We seek, among 14 films with (11-20) faces, a crystal whose ionisation energy is 5.031 eV to within 0.040 eV. Each candidate is calculated in turn using PBE+D3(BJ) in GPAW. These calculations start from structures relaxed with PBEsol. The table lists the band gap of every candidate, taken from earlier calculations.

```
candidate	crystal structure	film	band gap (eV)
GeSn(11-20)	wurtzite	6.5 Å, H-capped	1.7
MgZnHgTe3(11-20)	P3m1	9.0 Å	1.5
Ca2BrCl3(11-20)	P-6m2	7.1 Å	4.1
MgTe(11-20)	wurtzite	11.4 Å	2.7
ZnHgSe2(11-20)	P3m1	8.3 Å	1.3
MgZn2Te3(11-20)	P3m1	8.7 Å	2.1
ZnPbPN(11-20)	P3m1	3.8 Å	0.6
AlInAsP(11-20)	R3m	16.3 Å	0.9
AgInTe2(11-20)	R3m	4.6 Å	1.6
MgZnSe2(11-20)	R3m	8.2 Å	2.3
Cd2SeS(11-20)	R3m	6.3 Å	1.7
InAuTe2(11-20)	P3m1	9.1 Å	0.9
AlGaSbP(11-20)	P3m1	8.2 Å	1.2
Al2PN(11-20)	R3m	3.5 Å	2.7
```

For films with (11-20) faces, earlier results indicate that the ionisation energy is mostly higher where the band gap is larger. The choice of candidates follows this trend. Start with Ca2BrCl3(11-20). The result is 6.136 eV. The result exceeds the target. We therefore choose AgInTe2(11-20), whose band gap is smaller (1.6 eV), and obtain 5.298 eV. This result is too high. A crystal with a smaller band gap is tried next. That is AlInAsP(11-20), with a band gap of 0.9 eV. It gives 4.875 eV. From the last two results, a linear estimate gives a band gap of roughly 1.2 eV. Among the candidates left, AlGaSbP(11-20) is nearest with 1.2 eV. The result is 5.052 eV. The result meets the target of 5.031 eV, so this is the crystal that was looked for.